# On the shear strain between [0001] and [1-100] at which Ga7AsP6 (R3m) attains a set minimum direct gap

Target: a minimum direct gap of 1.04 eV for Ga7AsP6 (R3m), within 0.01 eV, reached by adjusting the shear strain between [0001] and [1-100]. Each run is a PBE calculation in CP2K 2026.2. Only the settings 0, +2.25, +4.5 and +6.75 % can be used for runs.

At 0 %, the first result is 1.11 eV. An extreme setting was used first and produced a result above the target. Only one side of the range is left to search. +4.5 % gave 1.04 eV. This result lies within the tolerance, so no further runs are needed. Total: two runs.